Tuning the volume per atom of AlGaIn2O6 (P-6m2) by biaxial strain in the (0001) plane

The aim is to find the biaxial strain in the (0001) plane at which the volume per atom of AlGaIn2O6 (P-6m2) reaches 11.19 Å³, within 0.03 Å³. This is determined by a series of MACE-MPA-0 calculations in MACE. Within this study, a crystal can be evaluated at -4.5, -3, -1.5 and 0 % only.

The first run, at 0 %, gives 11.63 Å³. So far the value is too high. It is known that stretching a crystal usually gives it more volume. The search therefore moves to -3 %, and the result is 11.21 Å³. The result lies within the tolerance, so the search is concluded.